The question is which of 12 crystals that contain tin has an effective hole mass of 0.28 mₑ, within 0.04 mₑ. We calculate the effective hole mass one candidate at a time with rVV10 in VASP. Earlier calculations give the following band gap for each candidate.

| candidate | structure | band gap (eV) |
|---|---|---|
| SnO | Cmce | 1.333 |
| CdSn5O6 | Pm | 0.913 |
| MgGeSn2O4 | Pm | 1.005 |
| PtSn3S8 | P-3m1 | 0.570 |
| CdSnO2 | P4/nmm | 1.041 |
| Ge6Sn2TeSe6S | Cm | 0.695 |
| GeSnS2 | Pmn2_1 | 0.882 |
| PtSn2Se3S3 | Cm | 0.510 |
| GeSnS2 | Pmc2_1 | 1.018 |
| Ge4Sn4TeSe7 | Pm | 0.667 |
| Si4Sn4Te9S3 | P1 | 0.853 |
| SnPbSeS | Pmn2_1 | 0.376 |

Earlier results for crystals that contain tin show that a larger band gap mostly goes with a larger effective hole mass. We use that to guide the choice. First up is GeSnS2 (Pmc2_1), with an effective hole mass of 0.72 mₑ. Above target, so on to Si4Sn4Te9S3, where the band gap is smaller (0.853 eV). It gives 0.68 mₑ. The result is above target, so a smaller band gap is called for. Ge4Sn4TeSe7 has 0.667 eV and comes out at 0.46 mₑ. From the last two runs, a linear estimate suggests a band gap near 0.515 eV. PtSn2Se3S3 is closest among the rest at 0.510 eV, and it comes out at 0.36 mₑ. Linear estimate from the last two results: a band gap of about 0.384 eV. Among the candidates left, SnPbSeS is closest (0.376 eV) and gives 0.26 mₑ. The search is done, since this crystal is the match. Total: five runs.